Searching crystals of space group Cm that contain tellurium for a target bulk modulus

Using r2SCAN+D3(BJ) in the unnamed plane-wave code, we calculate the bulk modulus of candidates from a set of 9 crystals of space group Cm that contain tellurium, one at a time, until one lies within 0.2 GPa of 26.8 GPa.

Earlier calculations give the formation energy for each of the candidates, as listed below.

| candidate | formation energy (eV/atom) |
|---|---|
| Bi2Te2Se | −0.30 |
| Bi4TeSe5 | −0.39 |
| As3PTe6 | 0.06 |
| AsP3Te6 | 0.14 |
| Ga4Te2SeS | −0.56 |
| TiSn2TeSeS4 | −0.73 |
| Ga4TeSe2S | −0.62 |
| Ga4Te3S | −0.48 |
| Ti3TeS5 | −1.31 |

Among crystals of space group Cm that contain tellurium, a higher formation energy mostly goes with a lower bulk modulus, according to earlier results. That helps us decide which candidate to try.

1. First we calculate As3PTe6 and get 28.6 GPa.
2. We are above the target. The next crystal, AsP3Te6, has a higher formation energy (0.14 eV/atom) and gives 26.9 GPa.

This is the crystal we were looking for, so the search stops here.